For CoNi4Si10 (Immm), the strain along [001] under uniaxial stress is varied until the mean nearest-neighbour distance comes to 2.338 Å, within 0.001 Å. The calculations use PBE in VASP. Runs are possible at 0, +1, +2 and +3 % only.

Starting at 0 % gives 2.329 Å. The result so far is too low, and stretching a crystal usually moves its atoms apart. This points to +1 %. Result: 2.332 Å. The last two results, joined by a straight line, reach the target at about +3.0 %. At +3 %, the nearest available setting, the result is 2.338 Å. This matches the target within tolerance. Three runs in total.